The search covers 11 crystals that contain titanium. C-axis phonon-limited resistivity at 300 K is calculated successively with PBEsol in the unnamed plane-wave code until a value within 1.0 μΩ cm of 15.8 μΩ cm is found.

The table lists the Drude plasma energy of every candidate, taken from earlier calculations.

<table>
<tr><th>candidate</th><th>structure</th><th>Drude plasma energy (eV)</th></tr>
<tr><td>TiTaN</td><td>P4/nmm</td><td>3.859</td></tr>
<tr><td>ZrTiVC2</td><td>R3m</td><td>3.614</td></tr>
<tr><td>Ti2TaC2N</td><td>P-3m1</td><td>6.323</td></tr>
<tr><td>Ti2NbCN2</td><td>I4/mmm</td><td>6.478</td></tr>
<tr><td>HfTiC</td><td>R3m</td><td>3.741</td></tr>
<tr><td>TiTaAl2</td><td>I4/mmm</td><td>4.983</td></tr>
<tr><td>TiCuMo</td><td>P4/nmm</td><td>4.636</td></tr>
<tr><td>Hf2TiN3</td><td>P-3m1</td><td>7.294</td></tr>
<tr><td>TiCuW</td><td>P4/nmm</td><td>4.535</td></tr>
<tr><td>HfTiSi</td><td>P4/nmm</td><td>3.859</td></tr>
<tr><td>Ti2Cd</td><td>I4/mmm</td><td>3.382</td></tr>
</table>

The choice of the next candidate follows a trend seen in earlier results for crystals that contain titanium: a higher Drude plasma energy mostly comes with a lower c-axis phonon-limited resistivity at 300 K. The search starts with TiTaAl2, which gives 18.9 μΩ cm. The value is too high. Ti2TaC2N, whose Drude plasma energy is higher at 6.323 eV, is calculated next and gives 16.3 μΩ cm. This crystal is the one that was looked for.